# The biaxial strain in the (0001) plane at which GaIn2N3 (P-3m1) reaches a given band gap

The task here is to find the biaxial strain in the (0001) plane at which the band gap of GaIn2N3 (P-3m1) comes to 1.447 eV, within 0.030 eV. We answer it by calculation with HSE06@PBE in GPAW. Before these calculations were made, the structures were relaxed with PBEsol, a different method. We are restricted to the settings -2, -1, 0, +1 and +2 %, since these are the only ones for which calculations can be run.

We begin at 0 % and obtain 1.376 eV.
This is too low, and a single run does not tell us in which direction to move, so a second run is made at −2 %. It gives 1.652 eV.
With the target between the values at −2 % and 0 %, the next step is −1 %, lying between these two. It yields 1.538 eV.
The search ends without a setting that meets the tolerance. The neighbouring settings −1 % and 0 % give results on either side of 1.447 eV, and of these 0 % comes closest, with 1.376 eV. Interpolating linearly between them places the target at about −0.4 %.